To find which of 13 crystals of space group Cm has a density of states near the Fermi level of 0.39 states/eV per atom, within 0.01 states/eV per atom, we run rev-vdW-DF2 calculations in CP2K 2026.2 on one candidate at a time. From earlier calculations we already know the volume per atom for each candidate:

| candidate | volume per atom (Å³) |
|---|---|
| NbWSe2S2 | 19.984 |
| NbVW2Si5 | 14.184 |
| TaNbW2Si5 | 15.048 |
| NbW2Si5Sn | 15.211 |
| ReMoSe2S2 | 19.106 |
| NbMoSe2S2 | 19.967 |
| NbWTe2S2 | 22.365 |
| TaWS4 | 18.411 |
| NbW2CN2 | 10.455 |
| NbMoSe4 | 21.538 |
| NbW2Si5Ge | 14.398 |
| NbMoTe4 | 27.090 |
| ReMoSe4 | 20.834 |

For crystals of space group Cm, earlier results suggest that the density of states near the Fermi level is mostly higher when the volume per atom is larger. We let this guide the search.

1. The calculation for NbMoSe2S2, the first candidate, gives 0.55 states/eV per atom.
2. Since the value is too high, the next candidate has a smaller volume per atom: TaNbW2Si5 with 15.048 Å³, giving 0.39 states/eV per atom.

That is close enough to the target of 0.39 states/eV per atom, so this crystal is the answer.